This section searches 15 films with (001) faces for a crystal with a surface energy of 2.203 J/m², allowing a deviation of 0.070 J/m². Calculations with rigid-ion Morse in LAMMPS are carried out for one candidate after another.

The table below lists the mean nearest-neighbour distance of each candidate, taken from earlier calculations.

| candidate | crystal structure | film | mean nearest-neighbour distance (Å) |
|---|---|---|---|
| Si2SnO6(001) | C2/c | 10.2 Å | 1.6647 |
| SiO2(001) | rutile | 4.0 Å | 1.5872 |
| TiGeO4(001) | P-42_1m | 17.6 Å | 1.8703 |
| MgZnO2(001) | I4_1/amd | 6.4 Å | 2.0852 |
| Ba2SnO4(001) | I4/mmm | 20.2 Å | 2.2598 |
| Sr2TiO4(001) | I4/mmm | 18.8 Å | 2.1406 |
| GeO2(001) | rutile | 8.7 Å | 1.7820 |
| SiGeO4(001) | P2_1/c | 9.4 Å | 1.7287 |
| CaSnO3(001) | Pnma | 11.2 Å | 2.0838 |
| Ba2ZrO4(001) | I4/mmm | 13.4 Å | 2.3009 |
| LiAlO2(001) | P4_12_12 | 4.7 Å | 1.7202 |
| SrO(001) | rock salt | 12.8 Å | 2.5726 |
| LiFeO2(001) | I4_1/amd | 8.1 Å | 1.9962 |
| MgSiO3(001) | C2/m | 16.5 Å | 1.6800 |
| Mg4ZnO5(001) | Immm | 22.6 Å | 2.0871 |

Earlier results for films with (001) faces show that those with a larger mean nearest-neighbour distance mostly have a lower surface energy. This guides the choice of candidates.

The first candidate is CaSnO3(001), whose surface energy comes out as 1.783 J/m².

The value falls short of the target. The next choice is TiGeO4(001), which has a smaller mean nearest-neighbour distance of 1.8703 Å, and the calculation gives 2.392 J/m².

A straight line fitted to the previous two results reaches the target at a mean nearest-neighbour distance of about 1.9366 Å. Of those not yet calculated, LiFeO2(001) (1.9962 Å) comes nearest and yields 2.210 J/m².

That result is within the tolerance, so this is the crystal that was sought.